Here's the question: at which pressure does the lattice parameter b of Mo4TeSeS6 (Pm) reach 3.18 Å, to within 0.01 Å? We answer it with SevenNet-l3i5+D3(BJ) calculations in SevenNet. Here the choice is fixed in advance: a run is possible at 0, 2, 4 and 8 GPa and at no other setting.

The first run, at 0 GPa, gives 3.20 Å. With the value too high, and given that pressure usually shortens the lattice parameters, the next setting to try is 4 GPa. It gives 3.16 Å.

From a linear estimate based on the last two runs, the target should be near 2.0 GPa, so the next run is at 2 GPa, the nearest available, giving 3.18 Å. That is within the tolerance, so we stop.